The question is at which biaxial strain in the (001) plane the band gap of TaNbO5 (P2_1/m) reaches 1.713 eV, within 0.010 eV. I answered it with calculations using PBEsol in VASP 6.6.1. Runs were only possible at 0, +1.2, +2.4 and +3.6 %, so the answer is limited to those points.

I began at 0 % and got 1.815 eV. With the first run at the end of the range already too high, the search could only move one way. Running +2.4 % gave 1.615 eV. Linearly, the last two runs point to about +1.2 %. I used +1.2 %, the nearest setting, and got 1.706 eV. With that, the target is met within tolerance and no further runs are needed.

The full list of runs, kept in the order they were carried out, is below.

```json
[
  {"strain (%)": 0, "band gap (eV)": 1.815},
  {"strain (%)": 2.4, "band gap (eV)": 1.615},
  {"strain (%)": 1.2, "band gap (eV)": 1.706}
]
```